Finding the thickness of a film with (0001) faces at which In2O3 (R-3c) attains a chosen mean nearest-neighbour distance

The aim here is to find at which thickness of a film with (0001) faces the mean nearest-neighbour distance of In2O3 (R-3c) comes to 2.103 Å, within 0.002 Å. I answer this with PBEsol calculations in SIESTA 5.4.2. Calculations can be carried out only at the following settings: 4.9, 7.4, 9.8 and 12.3 Å.

I started the search at 7.4 Å, which gave 2.087 Å. The result is too low, but one point cannot show the direction of change, so I added a run at 4.9 Å. This gave 2.052 Å.

Since the result moved away from the target, I turned to the other side and calculated at 12.3 Å, finding 2.108 Å. Since the results at 7.4 Å and 12.3 Å bracket the target, I chose 9.8 Å, which lies between them. It gave 2.103 Å. This lies within the tolerance around the target of 2.103 Å, so I ended the search after four runs.